Question: at which pressure does the lattice parameter c of AlN (wurtzite) reach 4.984 Å, within 0.003 Å? We answer this with PBE calculations in Quantum ESPRESSO. The list of possible settings is fixed: 0, 1.5, 3, 4.5 and 6 GPa. Runs at other settings are not possible.

The search begins at 6 GPa, with a result of 4.969 Å. The last result is too low. The relevant physics is that pressure usually shortens the lattice parameters. 4.5 GPa lies on the side this suggests. Its result is 4.983 Å. That is close enough to 4.984 Å. We stop after two runs.